This search determines the biaxial strain in its plane that gives ZrHfS4 (single layer) a band gap of 1.24 eV within 0.01 eV. Each run is a PBE calculation in SIESTA. Only the following settings can be computed: 0, +0.75, +1.5 and +3 %.

The first run, at +3 %, gives 1.45 eV. The first run used the setting at one end of the range. Its value was too high. Only settings on one side are left, so +1.5 % is next. It gives 1.31 eV.

The linear estimate from the last two runs is about +0.75 %. The closest setting that can be run is +0.75 %, and it gives 1.24 eV. This meets the target within the tolerance. The search ends after three runs.

The table below lists all runs described above in the order they were performed.

| strain (%) | band gap (eV) |
|---|---|
| 3 | 1.45 |
| 1.5 | 1.31 |
| 0.75 | 1.24 |